We want to find the biaxial strain in the (0001) plane at which TaSnSe4 (P-3m1) has a strain normal to the plane of 1.676 %, give or take 0.200 %. To do so, we run calculations with PBE+D3(BJ) in VASP. The calculations can only be carried out at a fixed set of settings, namely -3, -1.5, +1.5 and +3 %.

Starting at +1.5 %, the calculation returns -0.933 %.
The value so far is too low. Since a crystal that is stretched in a plane usually gets thinner across it, the next setting to try is -3 %, on the side this points to. It gives 1.683 %.
This is close enough to the target of 1.676 %, so the search stops after two runs.